Question: which of 15 films with (010) faces reaches an ionisation energy of 6.0 eV, within 0.1 eV? I compute candidates one by one using HSE06@PBE in GPAW 26.7.0. Structures had been relaxed with PBEsol prior to these runs.

I start from the band gaps of the candidates, which earlier calculations provide:

```
candidate         crystal structure                              film  band gap (eV)
Ga4TeSe5(010)                     –           12 Å, Te at the surface          1.906
Al3Ga2As3P2(010)                 Cm                             7.9 Å          1.880
Ga5SbAs4(010)                    Cm                             6.1 Å          0.705
Al4GaAs5(010)                  Imm2                            10.1 Å          1.370
Al2In3As2P3(010)                 Cm                             6.1 Å          1.117
Si3GeF(010)                       –  13 Å, H-capped, F at the surface          1.061
AlGa3As2P2(010)                  Cm                             5.9 Å          0.907
GaIn4AsP4(010)                   Cm                             6.2 Å          1.099
PbSO3(010)                   P2_1/m                            10.6 Å          4.237
Pb3TeSe2(010)                P2_1/m                             8.8 Å          1.381
Al3AsP2(010)                   Imm2                            11.7 Å          1.726
Hf2WO6(010)                       –             8 Å, W at the surface          2.852
AlGaPN(010)                      Cm                             7.0 Å          1.809
MgZn2O3(010)                   Imm2                             4.8 Å          3.605
ZrGeO4(010)                    Cmmm                            16.7 Å          2.887
```

For films with (010) faces, earlier results show band gap and ionisation energy mostly rising together: a larger band gap usually means a higher ionisation energy. I pick candidates accordingly.

1. The search begins with GaIn4AsP4(010), with an ionisation energy of 5.6 eV.
2. Since the value falls short, I move to a larger band gap and choose Pb3TeSe2(010) (1.381 eV). The result is 5.0 eV.
3. Contrary to the rule of thumb, the result for Pb3TeSe2(010) drifted away from the target. The band gap is not the only factor. Since the value falls short, I move to a larger band gap and choose Hf2WO6(010) (2.852 eV). The result is 6.1 eV.

This is the crystal I was looking for, so the search ends here.